## Search across oxygen-doped crystals for a given substitution energy

This workflow searches 10 oxygen-doped crystals for a substitution energy of 1.71 eV, accepting results within 0.20 eV. Each candidate is calculated in turn with PBE in VASP 6.6.1.

Each candidate's distance to the site's neighbours has already been calculated. The values are summarised in the table below.

| candidate | crystal structure | defect | mean distance to neighbours (Å) |
|---|---|---|---|
| ZrHfTiN3 | P3m1 | O-doped, cell of 24 atoms | 2.33 |
| Cu3TeS3Cl | R3m | O-doped, +0.8% biaxial strain in the (0001) plane, cell of 32 atoms | 1.98 |
| Mo3B | Cmcm | O-doped, cell of 24 atoms | 2.50 |
| ScZr3N4 | Pm-3m | O-doped, cell of 32 atoms | 2.35 |
| ZnS | zinc blende | O-doped, cell of 32 atoms | 2.08 |
| Zr2HfN3 | P-3m1 | O-doped, cell of 36 atoms | 2.33 |
| HfMoC | P3m1 | O-doped, cell of 27 atoms | 2.25 |
| CaCuF4 | I4/mcm | O-doped, cell of 24 atoms | 1.83 |
| Li4Br3Cl | Pm-3m | O-doped, cell of 32 atoms | 1.97 |
| Sc4InN5 | C2/m | O-doped, cell of 30 atoms | 2.33 |

Among oxygen-doped crystals, a larger distance to the site's neighbours has mostly gone with a lower substitution energy in earlier results. The search uses this to decide which candidate to try.

The first candidate is O-doped HfMoC, with a calculated substitution energy of -2.26 eV. Since the value is too low, O-doped CaCuF4 is tried next because of its smaller distance to the site's neighbours of 1.83 Å. Its result is 3.11 eV. A linear estimate from the last two results suggests a distance to the site's neighbours of roughly 1.94 Å. The nearest remaining candidate is O-doped Li4Br3Cl, at 1.97 Å, which yields 1.73 eV. That matches the target within the tolerance, and the search stops.